# Determination of the biaxial strain in the (0001) plane that gives LaYAlGaO6 (R3) a specified minimum direct gap

The aim is to determine at which biaxial strain in the (0001) plane the minimum direct gap of LaYAlGaO6 (R3) reaches 3.89 eV, within 0.08 eV. This is addressed with calculations at the PBEsol level in GPAW. All calculations used structures that had previously been relaxed with PBE. Calculations are available only at -3, -1.5, 0, +1.5 and +3 %.

The first run, at +1.5 %, gives 4.08 eV.

Since the result exceeds the target and the direction of the dependence is not yet known, a further run follows at +3 %. The result there is 3.68 eV. No available setting meets the target. The results for the adjacent settings +1.5 % and +3 % bracket 3.89 eV, yet both fall outside the tolerance. The nearest result is that of +1.5 %, namely 4.08 eV, and a straight line between the two results reaches the target at roughly +2.2 %.